# On the share of S replaced by P required for a given maximum gap near the Fermi level in Bi2S3 (sheet)

The question addressed here is what share of S replaced by P gives Bi2S3 (sheet) a maximum gap near the Fermi level of 0.77 eV, allowing a deviation of 0.01 eV. It is answered by calculations with PBEsol in GPAW 26.7.0. The setting may take the values 0, 4.76, 8.33 and 16.67 % and no others.

The search begins at 0 %, where the result is 1.00 eV. With the first run at the outermost setting and its value too high, only settings on the opposite side are left to consider. The next run, at 4.76 %, gives 0.80 eV. Since the last change was in the correct direction but insufficient, 8.33 % is tried next and yields 0.77 eV. This result is close enough to the target, within the stated tolerance, and the search ends at this point.